The band gap of MgS (rock salt) is to be brought to 3.59 eV, within 0.01 eV, by adjusting the pressure. Each run is an r2SCAN+D3(BJ) calculation in VASP 6.6.1. The settings open to calculation are restricted to 0, 5, 10 and 15 GPa.

The initial run is made at 0 GPa and gives 3.49 eV.

The search began at the end of the range. That first value was too low. So the remaining settings all lie on one side. Next comes 5 GPa, which gives 3.60 eV. This falls within the tolerance of the target, so the search ends.